Which of 11 crystals that contain lanthanum has a maximum zone-centre phonon frequency without LO shift of 593.48 cm⁻¹, to within 20.00 cm⁻¹? To answer this, candidates are calculated one after another with SevenNet-0 in SevenNet. The candidates and their volume per atom, as known from earlier calculations, are given in the table below.

| candidate | structure | volume per atom (Å³) |
|---|---|---|
| LaLuSc2O6 | P4/mmm | 13.2 |
| LaSc2SbO6 | R32 | 13.5 |
| La2ScTiO6 | R-3 | 13.0 |
| LaGdO3 | P3m1 | 15.6 |
| La6MgInC2 | P4/mmm | 29.1 |
| LaGa2BiO6 | P4/mmm | 12.0 |
| LaAg2SbSe2O2 | P4mm | 19.9 |
| LaSc2TiO6 | P-3m1 | 13.5 |
| NaLaHf2O6 | Imm2 | 13.5 |
| Li3LaSeC | P3m1 | 16.0 |
| SrLaTiAlO6 | F-43m | 11.6 |

The choice of candidates is guided by earlier results for crystals that contain lanthanum, in which a larger volume per atom mostly accompanies a lower maximum zone-centre phonon frequency without LO shift.

The first candidate is SrLaTiAlO6, with a calculated maximum zone-centre phonon frequency without LO shift of 790.37 cm⁻¹. As the result exceeds the target, the next candidate should have a larger volume per atom. LaAg2SbSe2O2, at 19.9 Å³, is chosen and yields 399.64 cm⁻¹. The last two results, joined by a straight line, point to a volume per atom of about 15.8 Å³. Calculation for the nearest remaining candidate, Li3LaSeC with 16.0 Å³, returns 574.85 cm⁻¹. Accordingly, this is the crystal sought, and the search is concluded.